Search over pressure for a target maximum zone-centre phonon frequency without LO shift of AlIr (CsCl type)

The aim is to find the pressure at which AlIr (CsCl type) has a maximum zone-centre phonon frequency without LO shift of 301 cm⁻¹, within 1 cm⁻¹. Each run is a PBEsol calculation in VASP 6.6.1. The choice of setting is restricted to 0, 2.5, 5 and 10 GPa.

The first run, at 0 GPa, gives 294 cm⁻¹. Too low at the extreme setting, so the next run moves inward. At 5 GPa the result is 308 cm⁻¹. The last two results, joined by a straight line, reach the target at about 2.5 GPa. At 2.5 GPa, the nearest available setting, the result is 301 cm⁻¹. That meets the target of 301 cm⁻¹. Search complete.

For reference, the runs described so far, in the order they were made:

```
pressure (GPa)  max. phonon at Γ, no LO shift (cm⁻¹)
0                                                294
5                                                308
2.5                                              301
```